Calculations with PBE+D3(BJ), performed in CP2K 2026.2, are used to locate the biaxial strain in the (001) plane at which Bi2Sb2P3I3 (Cm) has a strain normal to the plane of 1.33 %, within 0.20 %. Calculations are available only at the following settings: -1, -0.5, +0.5 and +1 %.

Starting at -1 % gives a value of 1.71 %.

It is well established that a crystal that is stretched in a plane usually gets thinner across it. As the current result was too high, the setting -0.5 % was the sensible next choice, and it returned 0.88 %. No setting met the target. The results at -1 % and -0.5 %, which are neighbouring settings, bracket 1.33 %, yet neither lies within the tolerance. The closer of the two is -1 %, at 1.71 %, and a straight-line interpolation between them reaches the target near -0.77 %.